Goal: an electron affinity of 3.66 eV ± 0.08 eV among 11 films with (110) faces. Candidates are calculated one by one (PBEsol, VASP). The geometries come from an earlier relaxation with PBE.

Band gap for each candidate, from earlier calculations:

| candidate | crystal structure | film | band gap (eV) |
|---|---|---|---|
| Si(110) | diamond | 7.7 Å, H-capped | 1.12 |
| SiGe(110) | zinc blende | 9.9 Å, H-capped | 1.01 |
| TlAs(110) | – | 9 Å, As at the surface | 0.26 |
| ZnGeP2(110) | I-42d | 5.8 Å | 0.28 |
| AlAs(110) | zinc blende | 4.1 Å | 1.91 |
| CsAu(110) | CsCl type | 12.4 Å | 1.41 |
| YSc2InN4(110) | – | 10 Å, In at the surface | 0.37 |
| GaSb(110) | zinc blende | 17.6 Å | 0.33 |
| Mg2As2O7(110) | C2/m | 15.5 Å | 3.18 |
| Li5I3Cl2(110) | – | 11 Å, Cl at the surface | 2.96 |
| ScN(110) | rock salt | 6.4 Å | 0.91 |

Earlier results for films with (110) faces show that those with a larger band gap mostly have a smaller electron affinity. This guides the choice.

The first candidate is TlAs(110), with an electron affinity of 4.45 eV. The result is too high. Si(110), with the larger band gap of 1.12 eV, follows and gives 3.62 eV. So this crystal is the one sought.